Target: minimum direct gap of 3.207 eV for NaLaSeO (R3m), within 0.050 eV. Setting to vary: thickness of a film with (11-20) faces. Calculations with r2SCAN in the unnamed code. Note on geometry. Relaxed earlier with PBE, a different method. The available settings are 4, 8, 12 and 16 Å. Nothing in between can be run.

Started at 16 Å. Result: 2.122 eV.
Too low at the first run, which sat at the edge of the settings. So we can only go one way. The next run uses 12 Å. Result: 2.229 eV.
Good direction. Not enough. Tried 4 Å: 3.198 eV.
This is within the tolerance of the target. The search ends.